This search targets a Young's modulus of 202.00 GPa (within 10.00 GPa) among 8 crystals that contain nitrogen. I calculate candidates one by one with PBEsol in VASP 6.6.1. The formation energy of each candidate is known from earlier calculations and is listed in the table below.

```
candidate	formation energy (eV/atom)
AlIn5As3N3 (P3m1)	0.032
Ca2CdC3N6 (C2/m)	-0.622
Y2ScAlN4 (R-3m)	-1.669
In3SbN2 (I-4m2)	0.190
Ga2InN3 (P-3m1)	-0.027
AlGaIn4N6 (P3m1)	-0.292
YSc2AlN4 (P2/m)	-1.681
TiWN (P4/nmm)	-0.409
```

Since earlier results for crystals that contain nitrogen mostly pair a higher formation energy with a lower Young's modulus, I use the formation energy to pick which candidate to try. TiWN is calculated first and gives 289.42 GPa. The value lies above the target, so I select AlIn5As3N3, with a higher formation energy of 0.032 eV/atom. I find 83.63 GPa. Following a straight line through the last two results, the target should lie near a formation energy of -0.222 eV/atom. The closest remaining candidate, AlGaIn4N6 at -0.292 eV/atom, gives 168.39 GPa. I stopped the search once no untried candidate remained with formation energy between -0.409 eV/atom and -0.292 eV/atom, the range implied by my results and by the search rule. In total I made three runs. The closest I came was AlGaIn4N6's 168.39 GPa.